### Selection of a crystal by density of states near the Fermi level from films with (110) faces that contain tungsten

Which of 8 films with (110) faces that contain tungsten has a density of states near the Fermi level of 0.701 states/eV per atom, within 0.020 states/eV per atom? We calculated the density of states near the Fermi level with PBE in SIESTA, one candidate at a time. As a starting point, the table below lists the mean nearest-neighbour distance of each candidate as obtained in earlier calculations.

| candidate | crystal structure | film | mean nearest-neighbour distance (Å) |
|---|---|---|---|
| Ti2W3(110) | – | 11 Å, Ti at the surface | 2.73 |
| WMoN(110) | I4_1md | 6.0 Å | 2.02 |
| WMo(110) | – | 9 Å, W at the surface | 2.69 |
| Ta2W3(110) | – | 11 Å, Ta at the surface | 2.76 |
| W(110) | – | 11 Å, W at the surface | 2.71 |
| Cr3Co5W2(110) | – | 9 Å, W at the surface | 2.46 |
| WP(110) | I4_1md | 5.7 Å | 2.40 |
| Nb2W3(110) | – | 11 Å, Nb at the surface | 2.76 |

Earlier results establish a tendency within films with (110) faces that contain tungsten: those with a larger mean nearest-neighbour distance mostly have a lower density of states near the Fermi level. The candidates were chosen with this in mind.

We began with Nb2W3(110), for which the density of states near the Fermi level is 0.676 states/eV per atom.

With the value below the target, the search moved to W(110), a crystal with a smaller mean nearest-neighbour distance (2.71 Å), which gives 0.713 states/eV per atom.

This agrees with the target of 0.701 states/eV per atom within the tolerance, so this crystal is the one sought, identified after two runs.